This record addresses the following question: which of 13 crystals of space group R32 has a density of 5.485 g/cm³, within 0.300 g/cm³? The density is calculated for one candidate at a time with PBE in SIESTA. The following table gives the known mean atomic mass for all candidates.

| candidate | mean atomic mass (u) |
|---|---|
| MgSnO3 | 38.2 |
| Mg5In | 39.4 |
| Li5As | 18.3 |
| Li5Bi | 40.6 |
| SrLaSn2O6 | 56.0 |
| HfHgO3 | 85.4 |
| Zn5Sn | 74.3 |
| CdTiO3 | 41.7 |
| CrMo2N3 | 47.7 |
| TaW2N3 | 98.4 |
| HfZnO3 | 58.4 |
| Ni6BiSb5 | 97.5 |
| MgHfO3 | 50.2 |

In earlier results for crystals of space group R32, the density was mostly higher when the mean atomic mass was higher. This tendency is used to select among the candidates.

1. Calculated first, MgHfO3 has a density of 7.023 g/cm³.
2. To bring the result down, a crystal with a lower mean atomic mass is chosen, namely Mg5In at 39.4 u, and it yields 2.837 g/cm³.
3. The straight line through the two most recent results reaches the target at a mean atomic mass of about 46.2 u. CrMo2N3, whose mean atomic mass of 47.7 u is nearest, yields 8.319 g/cm³.
4. A linear estimate from the last two results places the target near a mean atomic mass of 43.4 u. The closest remaining candidate is CdTiO3, at 41.7 u, which yields 5.645 g/cm³.

With this result the target of 5.485 g/cm³ is met within the tolerance, and this crystal is therefore the answer.